Out of 9 crystals with the wurtzite structure, we wanted the one whose band gap is 1.016 eV, give or take 0.040 eV. Each candidate was calculated in turn with WC, using Elk 10.4.9. Before these calculations, the structures were relaxed with PBEsol, which is a different method from the one used for the values here. What we did know from the start is the mean atomic mass of each crystal:

| candidate | mean atomic mass (u) |
|---|---|
| AlSb | 74.4 |
| InSb | 118.3 |
| ZnO | 40.7 |
| BAs | 42.9 |
| BP | 20.9 |
| GaSb | 95.7 |
| CdO | 64.2 |
| BSb | 66.3 |
| WP | 107.4 |

For crystals with the wurtzite structure, earlier results suggest a trend: the mean atomic mass and the band gap tend to move in opposite directions, so those with a higher mean atomic mass mostly have a smaller band gap. This guides which one to pick.

The first candidate is InSb, and its band gap comes out at 0.000 eV.

The value is too low. Going to a lower mean atomic mass leads to BAs at 42.9 u, which gives 1.039 eV.

This is close enough to the target of 1.016 eV, so the search ends here, after two runs.